## NiPt4Mo2Si5 (Pm): adjusting the strain along [001] under uniaxial stress to reach a set volume per atom

Using UPET and PET-OMat-S, we search for the strain along [001] under uniaxial stress at which NiPt4Mo2Si5 (Pm) reaches a volume per atom of 14.96 Å³ within 0.01 Å³. Calculations are available only at the following settings: -2, -1, 0, +1 and +2 %.

Starting at 0 %, the calculation yields 14.87 Å³. The value so far is too low. Because stretching a crystal usually gives it more volume, the next setting should lie on the side this indicates, so we try +1 %. It gives 14.92 Å³. Fitting a straight line to the last two results puts the target at roughly +1.8 %. Running at +2 %, the nearest setting, gives 14.97 Å³. This is within the tolerance, so the search ends.